The target is a volume per atom of 9.620 Å³ for Si3N4 (Fd-3m), with a tolerance of 0.100 Å³. The setting varied is share of Si replaced by Ge, and each point is calculated with MACE-MPA-0 in MACE 0.3.16. Calculations are available only at 0, 16.7, 50, 83.3 and 100 %.

The search begins at 50 %, with a result of 9.210 Å³. The value is too low, but a single point gives no direction. At 16.7 % the result is 8.737 Å³. The last two runs, joined by a straight line, point to about 79 %. At 83.3 %, the nearest setting available, the result is 9.894 Å³. Neither 50 % nor 83.3 % gives a result within the tolerance, although the target of 9.620 Å³ lies between them and no setting exists in between. The best is 83.3 %, with 9.894 Å³. A straight line through both results meets the target at roughly 70 %.